## Locating a prescribed transverse speed of sound within crystals that contain manganese

This search runs through 10 crystals that contain manganese one at a time, calculating the transverse speed of sound with r2SCAN in the unnamed code, until one gives 3.360 km/s within 0.040 km/s.

Earlier calculations give the mean nearest-neighbour distance of each candidate:

| candidate | mean nearest-neighbour distance (Å) |
|---|---|
| Mn4Co3Pt (P4/mmm) | 2.503 |
| MnHgO3 (cubic perovskite) | 2.036 |
| TiMnCo4Sn2 (P4/mmm) | 2.600 |
| Mn4Co3Ni (P4/mmm) | 2.472 |
| MnAl2Si (P6_3/mmc) | 2.456 |
| SrMnSO6 (P312) | 1.786 |
| MnAlNiRh (Pmmm) | 2.539 |
| Mn4Co3Pd (P4/mmm) | 2.504 |
| MnCo2Sb (Heusler) | 2.587 |
| Mn2N (P-31m) | 1.958 |

For crystals that contain manganese, earlier results link a larger mean nearest-neighbour distance to a lower transverse speed of sound in most cases. Candidates are chosen with this in mind.

The calculation for TiMnCo4Sn2 comes first and yields 3.222 km/s. Since the value is below the target, the search moves to a smaller mean nearest-neighbour distance. MnAlNiRh, at 2.539 Å, yields 3.322 km/s. This matches 3.360 km/s within the tolerance. The search ends here.